One candidate at a time, the maximum zone-centre phonon frequency without LO shift of 10 crystals of space group Amm2 is calculated with PET-MAD-S 1.6 in UPET 0.3.1 until one comes to 628.2 cm⁻¹ within 30.0 cm⁻¹.

The mean atomic mass of each candidate is already known and is listed below.

\begin{tabular}{lr}
\hline
candidate & mean atomic mass (u) \\
\hline
CdHg3SeS3 & 111.17 \\
Al3GeB5 & 23.07 \\
Ga4Ag3 & 86.07 \\
W2SiGe3 & 102.28 \\
GaAl3As4 & 56.29 \\
Mg5ZnBiAsP2 & 53.28 \\
Al4Ag3 & 61.65 \\
ZrTi2VSi8 & 38.55 \\
Ca2InAg & 75.71 \\
MgHgH3F & 41.15 \\
\hline
\end{tabular}

Among crystals of space group Amm2, a higher mean atomic mass has mostly gone with a lower maximum zone-centre phonon frequency without LO shift in earlier results. The choice follows this.

First comes Al4Ag3. Its maximum zone-centre phonon frequency without LO shift is 334.2 cm⁻¹. Too low, so the search moves to a lower mean atomic mass and takes MgHgH3F, with 41.15 u. The result is 1441.4 cm⁻¹. Drawing a straight line through the last two points gives a mean atomic mass of roughly 56.21 u. Nearest among the rest is GaAl3As4 (56.29 u), yielding 378.9 cm⁻¹. The straight line through the two latest results meets the target at a mean atomic mass near 52.74 u. The next candidate, Mg5ZnBiAsP2 (53.28 u), returns 403.0 cm⁻¹. Search closed without a match. On the results so far and the rule guiding the search, the wanted crystal should have a mean atomic mass between 41.15 u and 53.28 u, but none of the untried candidates falls within that range. The nearest result was that of Mg5ZnBiAsP2, at 403.0 cm⁻¹.